Screening crystals that contain germanium for a target elastic constant C44

The task is to find, among 10 crystals that contain germanium, one with an elastic constant C44 of 111 GPa to within 6 GPa. I run rigid-ion Morse in LAMMPS 22 Jul 2025 for one candidate after another.

From earlier calculations I already have the mean nearest-neighbour distance for every candidate:

```
candidate           mean nearest-neighbour distance (Å)
Mg4SiGeSn2O12 (R3)                                1.919
GeO2 (R32)                                        1.716
Zr2GeO6 (P-3m1)                                   2.089
Ca2SiGeO6 (Fm-3m)                                 1.985
ZrZn2GeO6 (R3)                                    1.942
MgZnGe2O6 (R3)                                    1.876
TiGeO4 (F-43m)                                    1.729
Mg4GeSnO8 (P3m1)                                  1.870
Sr2TiGeO6 (Fm-3m)                                 2.082
BaSi3GeO9 (P-6c2)                                 1.698
```

Earlier results for crystals that contain germanium show that those with a larger mean nearest-neighbour distance mostly have a higher elastic constant C44. I use this to choose the next candidate.

First I calculate GeO2 and get 27 GPa. The result is below the target. Next is MgZnGe2O6, with a larger mean nearest-neighbour distance of 1.876 Å, which gives 60 GPa. Too low, so I move to a larger mean nearest-neighbour distance and pick Ca2SiGeO6 (1.985 Å). The result is 176 GPa. From the last two results, a linear estimate puts the target at a mean nearest-neighbour distance of about 1.924 Å. Among the remaining crystals, Mg4SiGeSn2O12 is closest with 1.919 Å. It gives 98 GPa. A linear estimate from the last two results gives a mean nearest-neighbour distance of roughly 1.930 Å. The closest remaining candidate is ZrZn2GeO6 (1.942 Å), which yields 111 GPa. The result lies within the tolerance, so this crystal is the one sought.